Search over number of layers for a target minimum direct gap in HfSeS (P3m1)

This report covers a search for the number of layers that gives HfSeS (P3m1) a minimum direct gap of 1.46 eV within 0.01 eV, based on LDA calculations in GPAW. Relaxation of the structures had been done separately with PBE+D3(BJ). The search is confined to 1, 2, 3 and 5 layers, since runs are possible at these settings only.

Run 1 at 5 layers: 1.34 eV. Setting 3 layers was chosen next. The first run, at the end of the available range, had given a value below the target, which leaves only settings on one side. The run with 3 layers gives 1.38 eV.

The change was in the right direction but too small, so 2 layers is run next and gives 1.40 eV. The last step went the right way but not far enough. The next run, at 1 layer, gives 1.46 eV. The search ends here, since the result is close enough to the target. Total: four runs.